### A crystal with a set electron affinity among sheets that contain sulfur

Looking among 11 sheets that contain sulfur for an electron affinity of 4.916 eV within 0.060 eV. Electron affinity is calculated for one candidate at a time, with optB88-vdW in CP2K 2026.2. Relaxation of the structures was done earlier, with PBE+D3(BJ). Each candidate already has a calculated band gap, listed below.

| candidate | form | band gap (eV) |
|---|---|---|
| ZrHf2S6 | 2 layers | 1.124 |
| WS2 | 3 layers | 1.131 |
| HfTiS4 | 2 layers | 0.360 |
| InS | parallel, S over S | 1.432 |
| Hf2Se3S | single layer | 0.695 |
| PtS2 | 2 layers | 0.804 |
| BiSbTe2S | single layer | 0.915 |
| Hf3SeS5 | single layer | 1.069 |
| W2MoS6 | single layer | 1.858 |
| BiSbS3 | 2 layers | 0.752 |
| In3Se2S | 2 layers | 1.074 |

The choice is guided by earlier results for sheets that contain sulfur: where the band gap is larger, the electron affinity is mostly smaller.

1. Hf2Se3S first: 5.246 eV.
2. To bring the result down, PtS2 was tried, having a larger band gap of 0.804 eV. It gives 4.897 eV.

This crystal lies within tolerance of the target, and the search is complete.